We want the transverse strain of Sb2AsPO10 (C2) to be 0.106 %, give or take 0.010 %. The setting we change is the strain along [001] under uniaxial stress. Each run is a PBE calculation in VASP. The calculations can be done at -1.5, -0.75, +0.75 and +1.5 %. No other settings are available.

Our first setting is +1.5 %. It gives -0.111 %. The last value was too low. Since a crystal that is stretched in one direction usually shrinks across it, the right move is toward -0.75 %. The result there is 0.056 %. Draw a straight line through the last two results. It hits the target near -1.42 %. We run at -1.5 %, the closest setting we have, and get 0.111 %. That falls within the tolerance. We are done after three runs.